Calculations with LDA in VASP 6.6.1 are used to find, among 12 crystals of space group P-3m1, a crystal with a density of 8.8 g/cm³, within 0.4 g/cm³. The candidates are treated one at a time.

The mean atomic mass of each candidate is already known and is listed in the following table.

```
candidate  mean atomic mass (u)
Zn2Al3                     42.3
Na2PdC2                    35.3
HfTi2CN2                   52.4
Nb2Te                     104.5
Sc2Ge2O5                   35.0
In3Ir2                    145.8
ZrHf2CN2                   81.4
Ti3TaSe8                   79.7
NiPd2Si6                   48.9
VCrMo2N4                   43.9
Ta2NbC3                    81.8
CaAl2Si2                   30.0
```

For crystals of space group P-3m1, previous results suggest that the mean atomic mass and the density tend to rise together: those with a higher mean atomic mass mostly have a higher density. This serves as a guide in the present search.

Starting with Sc2Ge2O5, the calculated density is 4.7 g/cm³. The result is below the target, which points to a crystal with a higher mean atomic mass. For Ti3TaSe8, with a mean atomic mass of 79.7 u, the value obtained is 6.6 g/cm³. To raise the result, a candidate with a higher mean atomic mass is selected, namely Nb2Te (104.5 u). It yields 9.0 g/cm³. Nb2Te meets the target with 9.0 g/cm³, after three runs.